I looked for the strain along [1-100] under uniaxial stress that brings the uniaxial stress of Li2TaNbO6 (R-3) to −4.307 GPa, within 0.400 GPa, using PBEsol in VASP 6.6.1. For reference, the setup only allows runs at -2, -1, +1 and +2 %.

I started at −1 % and got −2.236 GPa. The current value is too high, and more stretching needs more tensile stress. That makes −2 % the sensible next step. It gave −4.515 GPa. The search ends at −2 %, with −4.515 GPa against −4.307 GPa, after two runs in total.